We determine the pressure at which MoS2 (P6_3/mmc) attains a volume per atom of 16.15 Å³ to within 0.05 Å³, using PBE+D3(BJ) in VASP. Only the settings 0, 1.5, 3 and 4.5 GPa are admissible for the calculations.

At 0 GPa, the initial calculation yields 17.27 Å³. 3 GPa is chosen next because the value is too high and pressure lowers the volume per atom. This run gives 16.46 Å³. Linear estimation from the two latest runs gives about 4.1 GPa. The nearest available setting is 4.5 GPa, which returns 16.17 Å³. This lies within the tolerance, and the search ends after three runs.